In this exercise I search 8 films with (010) faces for an electron affinity of 5.02 eV, within 0.10 eV, calculating one candidate at a time with PBE in VASP. Before these calculations, I relaxed the crystal structures with a different method, r2SCAN.

Before starting, I list the band gap of the candidates, which earlier calculations have already provided.

```
candidate	crystal structure	film	band gap (eV)
NbVO5(010)	Cm	9.2 Å	1.69
NaNO2(010)	Imm2	8.1 Å	1.78
ZrHfO4(010)	Pmmn	7.1 Å	3.55
AlGaAsP(010)	Cm	5.9 Å	0.45
AlGa3As2P2(010)	Cm	9.8 Å	0.91
ScAlIn2N4(010)	Cm	8.5 Å	1.16
Y2Si2O7(010)	P2_1/c	10.8 Å	4.19
Li3Al2GaO6(010)	C2/m	4.3 Å	2.46
```

In earlier results for films with (010) faces, the band gap and the electron affinity mostly move in opposite directions: a larger band gap usually means a smaller electron affinity. I let this guide the search.

Starting with Y2Si2O7(010), I find 2.19 eV. The result is below the target. I therefore choose ScAlIn2N4(010), with a smaller band gap of 1.16 eV, and get 3.64 eV. Too low. The next candidate should have a smaller band gap, so I pick AlGaAsP(010) (0.45 eV), which gives 4.92 eV. That fits 5.02 eV within the tolerance, and the search ends after three runs.